# Identification of a crystal with a specified transverse speed of sound among crystals of space group P3m1

EAM calculations in LAMMPS 22 Jul 2025 are used to identify, among 8 crystals of space group P3m1, a crystal whose transverse speed of sound equals 2.26 km/s within 0.04 km/s. One candidate is calculated at a time.

The table below lists the previously known mean atomic mass of each candidate.

| candidate | mean atomic mass (u) |
|---|---|
| Co3PdPt2 | 112.23 |
| AlCuAg | 66.13 |
| FeNiPt | 103.21 |
| Co2CuAg | 72.32 |
| Co10NiCu | 59.30 |
| Ti2AlCu | 46.57 |
| AlCu7Ag8 | 83.42 |
| Co3Ni4Cu | 59.39 |

In previous results for crystals of space group P3m1, the mean atomic mass and the transverse speed of sound tend to move in opposite directions, so a higher mean atomic mass is taken to indicate a lower transverse speed of sound when candidates are selected. Calculation of the first candidate, Co2CuAg, gives 2.09 km/s. As the result is too low, Co3Ni4Cu is calculated next, its mean atomic mass of 59.39 u being lower. It yields 2.80 km/s. The target is estimated at a mean atomic mass of about 69.22 u by a straight line through the last two points, and AlCuAg, with 66.13 u, is the closest remaining choice. It gives 2.28 km/s. This result is within the tolerance, so this crystal was identified as the one sought.